# Crystals that contain palladium: screening by minimum direct gap

Using GLLB-SC in GPAW, candidates from 10 crystals that contain palladium are calculated one after the other until one has a minimum direct gap within 0.090 eV of 3.359 eV. Relaxation of the structures was done separately, with PBE, ahead of these runs.

Known mean atomic mass for all candidates:

| candidate | mean atomic mass (u) |
|---|---|
| Cs2PdI2F4 (C2/m) | 78.00 |
| K2PdCl6 (Fm-3m) | 44.15 |
| Hf2PdPtSiGe (Pmm2) | 126.53 |
| CaPdCl6 (R-3) | 44.90 |
| CaPdBr6 (R-3) | 78.24 |
| Rb2Pd3Te4 (Fddd) | 111.18 |
| CaPdF6 (R-3) | 32.56 |
| K2PdC2 (P-3m1) | 41.73 |
| Ti2PdPtSiGe (Pmm2) | 82.99 |
| Li2PdO2 (Immm) | 30.46 |

Previous data on crystals that contain palladium link a higher mean atomic mass to a smaller minimum direct gap in most cases, and that steers which candidate comes next.

The search starts with Cs2PdI2F4, whose minimum direct gap comes out at 1.658 eV.

With the value too low, CaPdF6 comes next for its lower mean atomic mass of 32.56 u, and it gives 3.709 eV.

The two most recent results, joined by a straight line, point to a mean atomic mass of roughly 40.31 u. K2PdC2, with 41.73 u, is the nearest remaining candidate, and its calculation gave 3.339 eV.

This is the crystal we were looking for, so the search stops here.